## Which of the crystals of the Cu3Au type has the wanted density

The question was which of 12 crystals of the Cu3Au type had a density of 5.7 g/cm³, within 0.5 g/cm³. I calculated the density for one candidate at a time with PBE in the unnamed plane-wave code. The table below gives the known mean atomic mass of each candidate.

| candidate | mean atomic mass (u) |
|---|---|
| Ti3Br | 56 |
| ReBi3 | 203 |
| Mo3Bi | 124 |
| Ca3S | 38 |
| Cu3Te | 80 |
| BiAs3 | 108 |
| PdGe3 | 81 |
| CsOs3 | 176 |
| YbFe3 | 85 |
| Re3Bi | 192 |
| Ba3Hf | 148 |
| Sr3P | 73 |

In earlier results for crystals of the Cu3Au type, the density was mostly higher when the mean atomic mass was higher, which I used to pick the next candidate.

1. My first pick was PdGe3, with a result of 7.6 g/cm³.
2. That was too high, so I took a crystal with a lower mean atomic mass next: Ti3Br, with a mean atomic mass of 56 u. It gave 5.4 g/cm³.

Since that was close enough to 5.7 g/cm³, this crystal was the one sought.